Which share of W replaced by Zr puts the lattice parameter b of WMo (Pmmm) where we want it

We want the share of W replaced by Zr at which WMo (Pmmm) has a lattice parameter b of 4.435 Å, give or take 0.005 Å. The runs below use SevenNet-0 in SevenNet 0.13.0. The settings available are 0, 6.25, 12.5 and 25 %. No other values can be run.

The first run, at 12.5 %, gives 4.526 Å.
Too high, but a single run doesn't show the trend. A second run at 6.25 % gives 4.494 Å.
The direction was right, but the change was too small. Going further, to 0 %, gives 4.436 Å.
That meets the target within the tolerance, and the search ends here.